### Crystals that contain arsenic screened for a given Grüneisen parameter

This search looked among 11 crystals that contain arsenic for one with a Grüneisen parameter of 0.725, within 0.009, calculating one candidate after another with r2SCAN in VASP. Values of the formation energy from earlier calculations are given below for all candidates.

\begin{tabular}{lrr}
\hline
candidate & structure & formation energy (eV/atom) \\
\hline
Al4SbAs2P & P-42m & -0.521 \\
Al2SbAs & R3m & -0.398 \\
GaAs & zinc blende & -0.459 \\
In2SbAs & R3m & -0.291 \\
AlAs & zinc blende & -0.633 \\
MgSiAsP & I2\_12\_12\_1 & -0.470 \\
B3SbAsP & Cm & -0.028 \\
In4SbAs2P & P-42m & -0.319 \\
CdSiAsP & I2\_12\_12\_1 & -0.237 \\
AlAs & wurtzite & -0.627 \\
InAs & wurtzite & -0.387 \\
\hline
\end{tabular}

Previous results for crystals that contain arsenic indicated that the Grüneisen parameter mostly rose with the formation energy, those with a higher formation energy having a larger Grüneisen parameter. The search followed this. The first candidate was In4SbAs2P, with a Grüneisen parameter of 0.627. Being too low, the result pointed to a higher formation energy. B3SbAsP (−0.028 eV/atom) was calculated next and gave 0.804. The result was too high. Next came CdSiAsP, with a lower formation energy of −0.237 eV/atom, which gave 0.727. That result was within the tolerance, and the search among the crystals ended with this one.